The question: which of 11 crystals of space group P3m1 has a minimum direct gap of 2.149 eV, within 0.080 eV? The minimum direct gap is calculated with rev-vdW-DF2 in VASP, one candidate at a time.

Earlier calculations give the formation energy of each candidate. The table lists these values.

\begin{tabular}{lr}
\hline
candidate & formation energy (eV/atom) \\
\hline
W3MoSeS7 & -0.9296 \\
W4TeSe5S2 & -0.5649 \\
HfPtSe2S2 & -0.9702 \\
ZrHfSn2Se4S4 & -1.0080 \\
PbBi2Sb2Te7 & -0.2113 \\
Ca3SnBr8 & -1.9986 \\
WMo2S6 & -1.0156 \\
Mo2Te3S & -0.4047 \\
GeBi3SbSe7 & -0.3385 \\
Sn4Se7S & -0.3571 \\
ScGe2SbSe5 & -0.6523 \\
\hline
\end{tabular}

Earlier results on crystals of space group P3m1 help here. Where the formation energy is higher, the minimum direct gap is mostly smaller. The next candidate is chosen on this basis.

The first candidate is HfPtSe2S2. Its minimum direct gap comes out as 1.028 eV. Too low. The next choice is Ca3SnBr8, whose formation energy is lower, at -1.9986 eV/atom. Its result is 2.476 eV. Above the target, so we move to a higher formation energy. WMo2S6 (-1.0156 eV/atom) yields 1.522 eV. The search ends here without a match. From the results so far and the rule that guided the search, the wanted crystal should have a formation energy between -1.9986 eV/atom and -1.0156 eV/atom. None of the untried candidates has a formation energy in that range. The closest result was that of Ca3SnBr8, at 2.476 eV.